Target: a volume per atom of 10.501 Å³ for ScTaSi2O8 (I-4m2), within 0.009 Å³. The strain along [001] under uniaxial stress is varied in MACE-MPA-0+D3(BJ) runs with MACE. Settings are limited to -2, -1, 0, +1 and +2 %.

The first run, at 0 %, gives 10.583 Å³. The current result is too high. This points to -1 %, because stretching a crystal usually gives it more volume, and the run at -1 % gives 10.539 Å³. Drawing a straight line through the last two results puts the target near -1.9 %. The closest available setting is -2 %, which gives 10.495 Å³. This is within tolerance of the target, so the search ends.